Which of 12 arsenic-doped crystals has a substitution energy of 1.74 eV, within 0.08 eV? The substitution energy is calculated for one candidate at a time with SevenNet-l3i5 in SevenNet 0.13.0.

The following table gives the change in volume per atom of the candidates. The values come from earlier calculations.

| candidate | crystal structure | defect | change in volume (%) |
|---|---|---|---|
| Si4SnC5 | R3m | As-doped, cell of 30 atoms | 4.089 |
| ScGa2N3 | P6_3mc | As-doped, cell of 48 atoms | 2.497 |
| WSiGe | C2/m | As-doped, cell of 36 atoms | 0.072 |
| BeSe | wurtzite | As-doped, −3% biaxial strain in the (0001) plane, cell of 36 atoms | 0.210 |
| SnPbTeS | R3m | As-doped, cell of 28 atoms | −1.337 |
| InP | wurtzite | As-doped, cell of 36 atoms | 0.686 |
| SiGe4Sn | P3m1 | As-doped, cell of 24 atoms | 0.409 |
| InSb | zinc blende | As-doped, cell of 32 atoms | −1.311 |
| LaCO | C2/m | As-doped, cell of 24 atoms | 4.032 |
| MgTe2 | Pa-3 | As-doped, cell of 24 atoms | −1.653 |
| MgCN2 | R-3m | As-doped, cell of 64 atoms | 3.745 |
| Ga2Ag2TeS3 | C2 | As-doped, cell of 32 atoms | 0.714 |

Earlier results for arsenic-doped crystals show that those with a larger change in volume per atom mostly have a higher substitution energy. This trend guides the choice of the next candidate.

1. The first candidate is As-doped InP. Its substitution energy comes out as −0.11 eV.
2. This is too low, so a crystal with a larger change in volume per atom comes next. It is As-doped LaCO, with a change in volume per atom of 4.032 %, and it gives 1.70 eV.

The result falls within the tolerance around the target. This crystal is therefore the one looked for, found after two runs.